Tuning the lattice parameter c of YCd (CsCl type) by varying the share of Y replaced by Lu

We look for the share of Y replaced by Lu that brings the lattice parameter c of YCd (CsCl type) to 6.2962 Å, with a tolerance of 0.0080 Å, using r2SCAN calculations in GPAW. The runs are restricted to 0, 33.3, 66.7 and 100 %, and no other settings can be used.

We start at 66.7 %, which gives 6.3545 Å.

The result is above the target. To find which way to go, we make a second run at 0 %, which gives 6.4645 Å.

This was the wrong direction. A run at 100 %, on the other side, yields 6.2959 Å.

The target of 6.2962 Å is met within the tolerance, and the search ends here.

If we interpolate between the runs, exactly 6.2962 Å corresponds to about 99.8 %.

The table below lists every run described above, in the order in which they were carried out.

| share replaced (%) | c (Å) |
|---|---|
| 66.7 | 6.3545 |
| 0 | 6.4645 |
| 100 | 6.2959 |